A worked example: biaxial strain in the (0001) plane and the band gap of GaAlP2 (R3m)

Our question: at what biaxial strain in the (0001) plane does the band gap of GaAlP2 (R3m) reach 1.839 eV, within 0.020 eV? We answer it with r2SCAN+D4 calculations in the unnamed code. The available settings are 0, +1.2, +2.4 and +3.6 %. No values in between can be computed here.

Run one, at 0 %, gives 1.872 eV. The first run sat at the edge of the available settings. Its result was too high, so every remaining candidate lies on one side. We try +1.2 % and get 1.829 eV. This is within the tolerance, and the search ends. In total we made two runs.